# Searching over strain along [1-100] under uniaxial stress for a target volume per atom in TaWSe2S2 (P3m1)

The aim here is to find the strain along [1-100] under uniaxial stress that gives TaWSe2S2 (P3m1) a volume per atom of 19.461 Å³, within 0.020 Å³. I ran the calculations with PBE+D3(BJ) in VASP. The settings are limited to -1.2, 0, +1.2 and +2.4 %, so any run has to use one of them.

I began with a run at 0 % and got 19.308 Å³. At this point the result was too low. It is known that stretching a crystal usually gives it more volume, and that told me which side to search on. The next setting was +2.4 %, with a result of 19.609 Å³. Following a straight line through the last two runs leads to about +1.2 %. The nearest available setting, +1.2 %, gave 19.451 Å³. This run meets the target. The answer is +1.2 %, with 19.451 Å³, found in three runs.